# Search for the pressure that yields a specified Young's modulus in NaBr (rock salt)

Calculations with PET-OMAD-S, performed in UPET 0.3.1, are used to find the pressure that brings the Young's modulus of NaBr (rock salt) to 53.2 GPa within 1.0 GPa. Runs can be carried out at 0, 2, 4 and 6 GPa and at no other settings.

The first calculation, at 0 GPa, gives 30.8 GPa. With the first run placed at the extreme setting and its value too low, all remaining candidates lay on one side. Of these, 4 GPa was calculated next and yielded 44.0 GPa. A linear estimate from the last two runs places the target at about 6.8 GPa. The calculation is therefore performed at 6 GPa, the closest available setting, and yields 52.5 GPa. The result therefore agrees with the target of 53.2 GPa within the tolerance, so no further runs were made. In total, three runs were required.